This section finds the share of Ru replaced by Ir at which the volume per atom of RuO2 (rutile) comes to 10.969 Å³, within 0.007 Å³, using calculations with MACE-MPA-0 in MACE. Calculations are available only at 0, 25, 50, 75 and 100 %.

The search begins at 50 %, which gives 11.018 Å³. That is too high. To find out which way the value moves, a second run is made at 100 %, and it gives 11.110 Å³. A linear estimate from the two latest runs gives about 23 %. Running at 25 %, the closest available setting, yields 10.994 Å³. Drawing a straight line through the last two results puts the target near 9 %. The run is made at 0 %, the nearest available setting, and gives 10.973 Å³. The result is within the tolerance, and with that the search is complete after four runs.